### The band gap across crystals of space group P6_3/mmc that contain sulfur and the choice of a candidate

We search 10 crystals of space group P6_3/mmc that contain sulfur for a crystal with a band gap of 0.8 eV, accepting deviations up to 0.1 eV. Each candidate is calculated separately with PBEsol in Quantum ESPRESSO. Earlier calculations provide the volume per atom for every candidate, and these values are collected in the table below.

\begin{tabular}{lr}
\hline
candidate & volume per atom (Å³) \\
\hline
KNbS2 & 19.5 \\
K2S & 27.4 \\
Na2S & 20.0 \\
Zr2SN2 & 14.2 \\
NaAuS & 20.6 \\
NaLiS2 & 19.1 \\
Rb2S & 31.6 \\
BaSnS3 & 25.1 \\
Cs2S & 36.0 \\
NaNbS2 & 17.5 \\
\hline
\end{tabular}

Earlier results for crystals of space group P6_3/mmc that contain sulfur show that those with a larger volume per atom mostly also have a larger band gap, and this guides the choice of the next candidate.

We begin with K2S, and the calculation gives 2.2 eV. Because the last result is too high, we move to NaNbS2, whose volume per atom of 17.5 Å³ is smaller. The calculation yields 0.6 eV. By a straight line through the last two results, the target lies near a volume per atom of 18.7 Å³. NaLiS2 comes closest among the rest (19.1 Å³) and gives 0.8 eV. The crystal therefore matches the target within the tolerance and is the one the search was looking for.